The question here is at which share of Sb replaced by Bi the bulk modulus of VFeSb (half-Heusler) reaches 172.9 GPa, within 1.0 GPa. We answer it with PBEsol calculations in the unnamed code. You can choose from 0, 25, 50, 75 and 100 %. Other settings cannot be run.

At 50 %, the first calculation comes out at 167.2 GPa. This is too low. To find out which way the value moves, we make a second run at 0 % and get 178.8 GPa. Going by a straight line through the two latest results, the target should be at roughly 25 %. So we take 25 %, the nearest available, and obtain 173.0 GPa. The result falls within the tolerance, which completes the search.